Among 14 crystals of four elements, the one with a maximum zone-centre phonon frequency without LO shift of 1268.61 cm⁻¹, within 30.00 cm⁻¹, was sought. The maximum zone-centre phonon frequency without LO shift was calculated for one candidate at a time at the SevenNet-l3i5 level with SevenNet.

The volume per atom of each candidate, as known from earlier calculations, is listed in the following table.

```
candidate           volume per atom (Å³)
VFeNi3Pd3 (P-4m2)                   12.9
MoGeH2O6 (R-3)                       8.4
Ba2TiVO6 (P4/mmm)                   13.0
Rb3K3Au2O2 (P-4m2)                  32.8
Al3InSb3As (R3m)                    30.1
NiIrRu2Si8 (R3m)                    14.7
Ti2SnPbO6 (P4/mmm)                  12.5
Al2TeSeS (Cc)                       28.3
Sr2HfSnO6 (I4/m)                    13.8
LiAuB2C2 (P-3m1)                    10.0
CaCdS2O8 (Amm2)                     13.0
Sr2ZrSnO6 (I4/m)                    14.1
Gd2TiAlO6 (P4/mmm)                  11.2
Zr2TiWSi4 (Pm)                      16.1
```

Earlier results for crystals of four elements show that those with a larger volume per atom mostly have a lower maximum zone-centre phonon frequency without LO shift. This trend was used to guide the choice of candidates.

For Al2TeSeS, the first candidate, the maximum zone-centre phonon frequency without LO shift was calculated as 426.56 cm⁻¹. The value being below the target, the next candidate was MoGeH2O6, which has a smaller volume per atom (8.4 Å³). It gave 1280.26 cm⁻¹. This crystal matches the target of 1268.61 cm⁻¹ within the tolerance and was accordingly taken as the result of the search.